**Dependence of the volume per atom of MgCdGe (half-Heusler) on strain along [111] under uniaxial stress**

Calculations with r2SCAN, carried out in VASP, are used to find the strain along [111] under uniaxial stress that brings the volume per atom of MgCdGe (half-Heusler) to 22.233 Å³, within 0.010 Å³. Runs exist for 0, +0.75, +1.5 and +2.25 % only.

The first run, at +0.75 %, gives 22.044 Å³. Given that stretching a crystal usually gives it more volume, and that the present result is too low, the search continues with +1.5 %. The value there is 22.136 Å³. Drawing a straight line through the two latest results puts the target near +2.29 %. At +2.25 %, the nearest setting, the result is 22.232 Å³. The search is complete after three runs, since the result lies within the tolerance.

In the table that follows, each run is given in the order it was carried out.

| strain (%) | volume per atom (Å³) |
|---|---|
| 0.75 | 22.044 |
| 1.5 | 22.136 |
| 2.25 | 22.232 |